## Search over strain along [11-20] under uniaxial stress for a prescribed uniaxial stress of Al3Ga2In3N8 (P3m1)

This section describes a search for the strain along [11-20] under uniaxial stress that brings the uniaxial stress of Al3Ga2In3N8 (P3m1) to 4.6 GPa, within 0.5 GPa. All runs use SevenNet-0 in SevenNet. Calculations are available only at the following settings: -2.4, -1.2, +1.2 and +2.4 %.

At +1.2 %, the starting point, the calculation returns 2.4 GPa. At this stage the result is too low. It is known that more stretching needs more tensile stress. The search therefore moves to +2.4 %, where the calculated value is 4.7 GPa. This value agrees with the target of 4.6 GPa within the tolerance, so no further run is required. From the runs on either side, the setting that gives exactly 4.6 GPa is estimated by interpolation to be about +2.35 %.